Here the task is to pick, out of 13 crystals that contain calcium, one whose volume per atom is 12.880 Å³, within 0.600 Å³. Each candidate is run separately with r2SCAN in the unnamed plane-wave code.

Below is the mean atomic mass of each candidate, which is known in advance.

```
candidate,structure,mean atomic mass (u)
BaCaPb4,Pnma,168
CaZn5,P6/mmm,61
CaGeSnPb5O2,Amm2,130
Ca3NbVO8,Cm,30
CaHfAl2O6,R32,37
SrCaZr2O6,Cmmm,41
Ca2AgAuSb4,P-4m2,109
Ba3SrCaO5,Cm,62
CaCdGeSe3,P-6,77
Ca3Ag3AsP2,P3,65
Ca2SiO4,P2_1/c,25
CaSO4,Cmcm,23
Ca3ZnO,Pm-3m,40
```

Going by earlier results for crystals that contain calcium, those with a higher mean atomic mass mostly have a larger volume per atom. This guides which one to try.

For CaCdGeSe3, the first candidate, the calculation gives 26.451 Å³. That is too high, so a crystal with a lower mean atomic mass comes next: CaSO4, whose mean atomic mass is 23 u. It gives 12.697 Å³. Close enough: this is the crystal that was wanted.